The task is to determine at which pressure the band gap of MoSeS (P-6m2) comes to 0.58 eV within 0.01 eV. Each run is a PBE+D3(BJ) calculation in VASP 6.6.1. Runs are available only at 0, 1, 2 and 3 GPa, and no intermediate settings may be used.

Our first run is made at 0 GPa, and it gives 0.68 eV. The value from the first run, made at an extreme setting, is too high. Because no setting lies further out on that side, the search must turn toward the others, and the next run, with 1 GPa, gives 0.67 eV.

Since the last step helped but fell short, we go on to 2 GPa, which gives 0.62 eV. A straight line through the last two runs reaches the target at about 2.8 GPa. The nearest available setting is 3 GPa, and it gives 0.57 eV. This falls within the tolerance, and with it the search ends after four runs in all.